# The density of Zr5Ge3 (P6_3/mcm) as a function of strain along [0001] under uniaxial stress

We seek the strain along [0001] under uniaxial stress for which the calculated density of Zr5Ge3 (P6_3/mcm) equals 7.193 g/cm³ within 0.007 g/cm³. All runs use PBEsol in VASP. Only the settings 0, +1, +2 and +3 % can be computed.

At 0 %, the starting point, the result is 7.245 g/cm³. So far the value is too high. It is known that stretching a crystal usually lowers its density. The search therefore moves to +2 %, with the result 7.146 g/cm³. A straight line through the last two points puts the target near +1.1 %. We run at +1 %, the nearest available setting, and obtain 7.195 g/cm³. This meets the target: at +1 %, the value is 7.195 g/cm³. The search took three runs.